Finding the right strain along [001] under uniaxial stress for a chosen transverse strain in RbKHgO2 (I4mm)

At which strain along [001] under uniaxial stress does the transverse strain of RbKHgO2 (I4mm) reach 0.64 %, within 0.09 %? Calculations with PBE in CP2K can answer this. Runs were possible at a fixed set of settings only. These were -2.4, -1.2, +1.2 and +2.4 %.

The first run is at +1.2 %. It gives -0.46 %.

The search tries -1.2 % next and gets 0.47 %. The reason for this choice is simple. The value was too low, and a crystal that is stretched in one direction usually shrinks across it.

The change helped but fell short. A run further along, at -2.4 %, gives 0.94 %.

Between -2.4 % and -1.2 % there are no other settings to try. Their results fall on either side of 0.64 %, but neither is close enough. The nearer one is -1.2 %, which gives 0.47 %. A straight line between the two results crosses the target at about -1.6 %.